The question here is at which strain along [010] under uniaxial stress the electronic permittivity of ScAl5N6 (C2/m) reaches 6.084, within 0.004. We answer it with PBEsol calculations in VASP. Calculations are possible at -2, -1, 0, +1 and +2 %, and at no other settings.

Running at -2 % first, we obtain 6.050. With the first run at the end of the range already too low, every remaining candidate lies on one side. The workflow picks -1 % and obtains 6.065. A linear estimate from the last two runs suggests +0.3 %. The nearest setting on offer is 0 %, and it gives 6.084. This is within the tolerance of the target, so the search stops here.